This search looks for the shear strain between [1-100] and [11-20] at which the mean nearest-neighbour distance of Ti10CuSn6 (P-31m) equals 2.6496 Å, with a tolerance of 0.0007 Å. The calculations are done with PBEsol in VASP. Runs can be performed at 0, +1.5, +3 and +4.5 % and at no other settings.

Run one is made at 0 % and gives 2.6541 Å.

A value too high at the extreme setting leaves settings on one side only. Of these, +1.5 % comes next. Its result is 2.6492 Å. This meets the tolerance. The search is complete.